For Al3Co4Si (R3), the biaxial strain in the (0001) plane is varied until the density reaches 6.058 g/cm³ within 0.008 g/cm³. Each run is a SevenNet-l3i5 calculation in SevenNet 0.13.0. The data set covers -0.8, 0, +0.8 and +1.6 % and no intermediate settings.

At +0.8 %, the starting run gives 5.948 g/cm³. The value so far is too low. Since stretching a crystal usually lowers its density, the next run uses -0.8 %, which gives 6.055 g/cm³. With the target of 6.058 g/cm³ met within the tolerance, the search ends.